Screening crystals that contain tantalum for a target effective hole mass

Which of these 12 crystals that contain tantalum comes to an effective hole mass of 1.9 mₑ within 0.1 mₑ? Candidates are taken one at a time, with rSCAN calculations in VASP 6.6.1.

Values of band gap already calculated for the candidates:

```json
[
  {"candidate": "TaPb2BiO6", "structure": "Amm2", "band gap (eV)": 1.87},
  {"candidate": "ScTa2AlO8", "structure": "P2", "band gap (eV)": 4.04},
  {"candidate": "LuScTa2O8", "structure": "P2", "band gap (eV)": 4.60},
  {"candidate": "ScTaO4", "structure": "Cmmm", "band gap (eV)": 3.04},
  {"candidate": "TaAlSn2O6", "structure": "P4/mmm", "band gap (eV)": 1.49},
  {"candidate": "RbTaN2", "structure": "R-3m", "band gap (eV)": 1.31},
  {"candidate": "Ta2Fe2BiSb", "structure": "P-4m2", "band gap (eV)": 1.06},
  {"candidate": "MgTaVO6", "structure": "Cm", "band gap (eV)": 2.70},
  {"candidate": "NaTaN2", "structure": "R-3m", "band gap (eV)": 1.60},
  {"candidate": "TaMnAlCo", "structure": "F-43m", "band gap (eV)": 0.41},
  {"candidate": "Ta4Fe4Bi3Sb", "structure": "P-43m", "band gap (eV)": 1.11},
  {"candidate": "Ca2TaAlO6", "structure": "P4/mmm", "band gap (eV)": 2.04}
]
```

The choice is steered by earlier results for crystals that contain tantalum, in which band gap and effective hole mass mostly rise together, a larger band gap going with a larger effective hole mass. A first run on TaPb2BiO6 returns an effective hole mass of 0.6 mₑ. The value falls short, so we pick ScTa2AlO8, with a larger band gap of 4.04 eV. Result: 1.9 mₑ. This crystal meets the target of 1.9 mₑ, so no further candidates need checking.